Matching a required density within a set of crystals that contain nitrogen

The aim is to find, among 12 crystals that contain nitrogen, one with a density of 12.627 g/cm³ to within 0.300 g/cm³. I compute the density for one candidate at a time using LAK in VASP. The following table lists the mean atomic mass of all candidates, which is known beforehand.

```
candidate,mean atomic mass (u)
ZrTiN2 (P-6m2),42
CrN (I4/mmm),33
VMo3N4 (P-3m1),49
Ta2VN3 (R32),76
ZrHf5N6 (P-6m2),89
HfTiN2 (P4/mmm),64
ScGa3N4 (Pm-3m),39
WMo3N2 (Imm2),83
In2AsN (P3m1),80
ScInBN3 (P3m1),35
Ta2N (P-31m),125
MgGeN2 (R-3m),31
```

For crystals that contain nitrogen, earlier results indicate that the density is mostly higher where the mean atomic mass is higher. This guides my choice.

I begin with ZrTiN2 and find a density of 6.245 g/cm³. With the result below the target, I move to ZrHf5N6, whose mean atomic mass of 89 u is higher. The calculation gives 12.429 g/cm³. This crystal is the one sought, as its value is close enough to 12.627 g/cm³ to meet the tolerance.